# The biaxial strain in the (0001) plane at which AlBN2 (P3m1) reaches the density I was after

At which biaxial strain in the (0001) plane does the density of AlBN2 (P3m1) come to 3.46 g/cm³, within 0.01 g/cm³? I tried to answer this with PBEsol calculations in VASP. I could only run the calculations at -3.6, -2.4, -1.2 and 0 %, so the answer has to come from those settings.

I began with 0 %, which gives 3.33 g/cm³.

So far the value was too low. It is well established that stretching a crystal usually lowers its density, so the next setting to try was -2.4 %, and it gave 3.46 g/cm³.

That is close enough to the target of 3.46 g/cm³, so the search ends after two runs.